Setting the volume per atom of MnNi3 (Cu3Au type) through the biaxial strain in the (001) plane

Calculations with PBE in VASP are used to find the biaxial strain in the (001) plane that brings the volume per atom of MnNi3 (Cu3Au type) to 11.19 Å³, within 0.01 Å³. Calculations are available only at the following settings: -2.25, -1.5, -0.75 and 0 %.

The run at 0 % comes first and gives 11.35 Å³. The result is too high, and because stretching a crystal usually gives it more volume, the next setting is -0.75 %. It yields 11.27 Å³. By a linear estimate, the target lies at about -1.50 %. The next run uses the nearest available setting, -1.5 %, and gives 11.19 Å³. The result meets the target of 11.19 Å³ within the tolerance, so no further run is needed. The search took three runs.